Crystals that contain selenium: a search by Debye temperature

Goal: a Debye temperature of 171.63 K, within 5.00 K. Candidates: 9 crystals that contain selenium. Method: SevenNet-0 in SevenNet 0.13.0, one candidate per run. The candidates and their known mean atomic mass are listed here.

```json
[
  {"candidate": "Zn5Te3Se2", "structure": "Cm", "mean atomic mass (u)": 87},
  {"candidate": "Zr4Se3S5", "structure": "Cm", "mean atomic mass (u)": 64},
  {"candidate": "Be3HgSe2S2", "structure": "P3m1", "mean atomic mass (u)": 56},
  {"candidate": "Pb3Se2S", "structure": "P-3m1", "mean atomic mass (u)": 135},
  {"candidate": "Mg3ZnCd2Se3S3", "structure": "P31m", "mean atomic mass (u)": 58},
  {"candidate": "Na3Y3Se2S4", "structure": "P-1", "mean atomic mass (u)": 52},
  {"candidate": "ZnAlGaSe4", "structure": "I-4", "mean atomic mass (u)": 68},
  {"candidate": "MnInAsSe", "structure": "R3m", "mean atomic mass (u)": 81},
  {"candidate": "PdSeS", "structure": "P2_13", "mean atomic mass (u)": 72}
]
```

We choose by mean atomic mass. For crystals that contain selenium, a higher mean atomic mass has mostly gone with a lower Debye temperature. MnInAsSe is calculated first. Its Debye temperature is 199.99 K. Too high. Next is Zn5Te3Se2, whose mean atomic mass is higher (87 u). The result is 197.56 K. The value is too high. A higher mean atomic mass should help, so we try Pb3Se2S (135 u). It gives 174.72 K. This crystal fits. The search stops here.